I wanted to know at which strain along [111] under uniaxial stress the uniaxial stress of Si3N4 (I-43d) would come to −10.68 GPa, within 1.00 GPa. This was worked out with PBEsol calculations in the unnamed plane-wave code. Runs were possible only at the settings -2, -1, +1 and +2 %, so the calculations were limited to these values.

At +1 %, the first calculation gave 4.87 GPa.
At this point the value was too high. From physics, more stretching needs more tensile stress. Following this, −2 % was run next and gave −10.28 GPa.
This result was close enough to the target of −10.68 GPa, and the search was stopped after two runs.